Let's find which pressure brings the mean nearest-neighbour distance of CoRuSi2 (P4mm) to 2.3119 Å, within 0.0020 Å. The calculations use PBE in Quantum ESPRESSO 7.5. We can only run the calculation at a fixed set of settings, namely 0, 3, 6, 9 and 12 GPa.

The first run, at 0 GPa, gives 2.3354 Å. The current value is too high. It is known that pressure usually brings the atoms closer together. Following that, the next setting is 3 GPa, with a result of 2.3267 Å. A straight line through the last two results hits the target at roughly 8.1 GPa. The nearest setting to that is 9 GPa, which gives 2.3114 Å. That meets the target of 2.3119 Å within the tolerance. The search took three runs in total.